### Finding the pressure that gives Zn3HgS4 (Pm) the wanted change in volume per atom

The question is simple to state: what pressure gives Zn3HgS4 (Pm) a change in volume per atom of -5.416 %, to within 0.200 %? Calculations with PET-MAD-S 1.6+D3(BJ) in UPET provide the answer. I can only run the calculation at the following settings: 1.5, 3, 4.5 and 6 GPa.

The first run, at 6 GPa, gives -6.896 %. The first run sat at one end of the available settings and fell short. That leaves me settings on one side only. The next is 3 GPa, and it gives -3.766 %.

The linear estimate from the last two runs puts the target at about 4.6 GPa. The nearest setting I can use is 4.5 GPa, and there I get -5.397 %. This result lies within the tolerance of the target value, so no further run is needed.

To close, I list the runs described above in the table below, kept in the order in which I ran them.

| pressure (GPa) | change in volume (%) |
|---|---|
| 6 | -6.896 |
| 3 | -3.766 |
| 4.5 | -5.397 |